# Adjusting the thickness of a film with (111) faces to reach a target mean nearest-neighbour distance in NiCu2 (fluorite)

A value of the thickness of a film with (111) faces is looked for at which the mean nearest-neighbour distance of NiCu2 (fluorite) lies within 0.001 Å of 2.335 Å. The calculations are done in SevenNet 0.13.0 with SevenNet-l3i5. The choice of settings is limited, since a run can be set up only at 9.5, 12.7, 15.9 and 19 Å.

First, the calculation is run at 15.9 Å, giving 2.347 Å. So far the value is too high. One run is not enough to show which way to go, so the calculation is repeated at 12.7 Å, giving 2.339 Å. The last step went in the right direction but not far enough. The next run is therefore made further on, at 9.5 Å, and gives 2.335 Å. The result is close enough to the target, 2.335 Å, and no further runs are needed. In total, three runs were made.